We searched for the biaxial strain in the (001) plane at which the Drude plasma energy of Rh (fcc) equals 10.29 eV to within 0.01 eV. All runs used PBEsol as implemented in the unnamed plane-wave code. The accessible settings are restricted to -1.5, -0.75, 0, +0.75 and +1.5 %.

The starting point was 0 %, which gave 10.20 eV. Since one run alone gives no direction and the value was too low, a second run followed at +1.5 %. It yielded 10.11 eV.

A linear estimate from the last two runs places the target near −1.50 %. We used the nearest available setting, −1.5 %, and obtained 10.35 eV. A straight line through the last two runs reaches the target at about −0.75 %. The nearest available setting is −0.75 %, which gave 10.29 eV. This run, at −0.75 %, gave 10.29 eV and met the target. In total, the search took four runs.